Among 10 crystals of space group Pna2_1, we look for one with a minimum direct gap of 3.6 eV ± 0.2 eV. Candidates are calculated one by one with GLLB-SC in GPAW. Relaxation of the structures was done first, with PBE. Each candidate's mean atomic mass, known in advance, is given below.

```
candidate  mean atomic mass (u)
ScGaN2                       36
ZnSnN2                       53
MgSiP2                       29
SiO2                         20
MgSiN2                       20
MgGeN2                       31
MgSiSb2                      74
ScBN2                        21
ScInN2                       47
MgSiAs2                      51
```

Guide: among crystals of space group Pna2_1, earlier results link a higher mean atomic mass with a smaller minimum direct gap in most cases.

Starting with MgGeN2, the calculation gives 4.4 eV. The value exceeds the target, so the choice moves to a higher mean atomic mass. ScGaN2 (36 u) gives 5.2 eV. Here the rule of thumb fails: ScGaN2 moved the result away from the target. Mean atomic mass is not the whole story. The search goes on. To lower the result, the next crystal has a higher mean atomic mass: MgSiAs2, 51 u, giving 2.7 eV. A linear estimate puts the target at a mean atomic mass of about 46 u. ScInN2, at 47 u, is the nearest remaining candidate and gives 3.7 eV. This crystal meets the target 3.6 eV, and the search ends.